## Required share of Te replaced by Se for a given formation energy of Bi3SbTe4S2 (Cm)

This memo records a search for the share of Te replaced by Se at which Bi3SbTe4S2 (Cm) reaches a formation energy of −0.2709 eV/atom, give or take 0.0060 eV/atom. All runs use rev-vdW-DF2 in VASP. I can run the calculation at 0, 25, 50, 75 and 100 % and at no other setting.

A first calculation at 25 % yields −0.2896 eV/atom. The result lies below the target. To see which way the value moves, I made a second run at 75 %. It comes out at −0.3658 eV/atom. The change went the wrong way, so the next setting is 0 %, on the opposite side. It yields −0.2681 eV/atom. This value is acceptable, and I stopped the search. An interpolation between the runs puts the exact value of −0.2709 eV/atom at about 3.3 %.

The complete run log, in order of execution, is as follows.

\begin{tabular}{lr}
\hline
share replaced (\%) & formation energy (eV/atom) \\
\hline
25 & -0.2896 \\
75 & -0.3658 \\
0 & -0.2681 \\
\hline
\end{tabular}